### Search over biaxial strain in the (001) plane for a chosen strain normal to the plane of FePS3 (C2/m)

At which biaxial strain in the (001) plane does the strain normal to the plane of FePS3 (C2/m) come to -0.6 %, within 0.1 %? This was determined from optB88-vdW calculations in SIESTA. It should be kept in mind that calculations are possible at -2.4, -1.2, +1.2 and +2.4 % and at no other settings.

A first calculation was made at +2.4 %, giving -1.3 %. The value so far is too low. Since a crystal that is stretched in a plane usually gets thinner across it, the next run uses +1.2 %, which gives -0.6 %. With this, the tolerance is satisfied and the search was stopped.